## The elastic constant C12 of crystals with the rock-salt structure: a search for a set value

We search among 14 crystals with the rock-salt structure for one with an elastic constant C12 of 65 GPa. A difference of 2 GPa is allowed. Each candidate is calculated in turn with PET-OMAD-S in UPET 0.3.1.

Below is the volume per atom of each candidate, as found in earlier calculations.

```json
[
  {"candidate": "TiAs", "volume per atom (Å³)": 16.8},
  {"candidate": "TiN", "volume per atom (Å³)": 9.3},
  {"candidate": "HfAs", "volume per atom (Å³)": 19.2},
  {"candidate": "CdSe", "volume per atom (Å³)": 22.3},
  {"candidate": "RbBr", "volume per atom (Å³)": 40.1},
  {"candidate": "RbCl", "volume per atom (Å³)": 35.0},
  {"candidate": "MgS", "volume per atom (Å³)": 17.4},
  {"candidate": "CaSe", "volume per atom (Å³)": 25.3},
  {"candidate": "CdS", "volume per atom (Å³)": 19.7},
  {"candidate": "CdTe", "volume per atom (Å³)": 26.9},
  {"candidate": "SnSb", "volume per atom (Å³)": 28.1},
  {"candidate": "LuBi", "volume per atom (Å³)": 29.8},
  {"candidate": "NiSe", "volume per atom (Å³)": 14.7},
  {"candidate": "KH", "volume per atom (Å³)": 22.0}
]
```

Earlier results for crystals with the rock-salt structure show a pattern. Those with a larger volume per atom mostly have a lower elastic constant C12. We use this to choose the next candidate.

Our first choice is HfAs. The calculated elastic constant C12 is 40 GPa. The result is too low. A crystal with a smaller volume per atom should help. We choose NiSe, at 14.7 Å³, and get 64 GPa. We have found a match. NiSe gives 64 GPa.